## Pressure needed to reach a target lattice parameter a in LiTaO3 (R-3c)

The task is to find the pressure at which LiTaO3 (R-3c) has a lattice parameter a of 5.10 Å, to within 0.01 Å. The calculations use r2SCAN in the unnamed plane-wave code. The runs were limited to 0, 4, 8, 12 and 16 GPa, and any answer has to be chosen from among these settings.

We begin at 0 GPa, where the calculation gives 5.18 Å.

Because pressure usually shortens the lattice parameters, a result that is too high tells us which side to search on. The next run uses 4 GPa and gives 5.14 Å.

Drawing a straight line through the last two points gives about 8.0 GPa for the target. The nearest setting we can use is 8 GPa. It gives 5.10 Å.

The value is within the tolerance, which completes the search after three runs.